## Reaching a target in-plane stress in SrSe (rock salt) by varying the biaxial strain in the (001) plane

At which biaxial strain in the (001) plane does the in-plane stress of SrSe (rock salt) come to 2.4 GPa, within 0.3 GPa? This is determined here by calculations with WC, carried out in ABINIT. Only the settings -3, -1.5, +1.5 and +3 % were available for the runs.

Starting from −1.5 %, the first result is −2.0 GPa. At this point the result is too low. It is known that more stretching needs more tensile stress. This points the search toward +3 %, where the value is 2.9 GPa. The target falls between the values obtained at −1.5 % and +3 %. A run at +1.5 %, which lies between them, gives 1.6 GPa. Both neighbouring settings, +1.5 % and +3 %, miss the tolerance, although the target of 2.4 GPa lies between their results. The search therefore reports +3 % as the closest, with 2.9 GPa. Interpolating linearly between the two results gives an estimate of about +2.4 %.